Which of 12 crystals of three elements has a volume per atom of 25.1 Å³, within 0.6 Å³? We compute the volume per atom one candidate at a time with PBE in GPAW. The known mean atomic mass of each candidate:

```
candidate  structure  mean atomic mass (u)
ZrNi6Mo         Pmm2                    67
InAu2Sn        F-43m                   157
YAu2P2        I4/mmm                   109
AlAuSe2         P3m1                    95
NbAlO4         P-4m2                    31
Si5Ge5Pb2       P3m1                    76
CsInI2         P-3m1                   125
NaAuHg         P-6m2                   140
Mg2ZnN2        P-3m1                    28
Pd5SnPb          R3m                   123
Si12SnC3        P3m1                    31
HfWN2           P3m1                    98
```

Earlier results show that, for crystals of three elements, the volume per atom is mostly larger when the mean atomic mass is higher. This guides which candidate comes next.

1. We start with AlAuSe2, which gives 26.7 Å³.
2. Above the target, hence ZrNi6Mo next, whose mean atomic mass of 67 u is lower. Result: 12.5 Å³.
3. Below the target, hence Si5Ge5Pb2 next, whose mean atomic mass of 76 u is higher. Result: 25.1 Å³.

That is within tolerance. This crystal is the one looked for, and the search ends.